### Tuning the maximum zone-centre phonon frequency without LO shift of BP (wurtzite) by biaxial strain in the (0001) plane

The target is a maximum zone-centre phonon frequency without LO shift of 774.3 cm⁻¹ for BP (wurtzite), with an accepted deviation of 2.0 cm⁻¹. The required biaxial strain in the (0001) plane is found from a series of PBE calculations in VASP. Runs are possible at the following settings only: -2, -1, 0, +1 and +2 %.

The initial setting is +1 %, for which the calculation gives 779.8 cm⁻¹. This value is above the target. Since the direction of the required change cannot be inferred from a single run, a second run is made at +2 %, which gives 773.7 cm⁻¹. This is within the tolerance around the target of 774.3 cm⁻¹, and the search is ended after two runs. If the results are interpolated, a value of exactly 774.3 cm⁻¹ corresponds to a setting of about +1.90 %.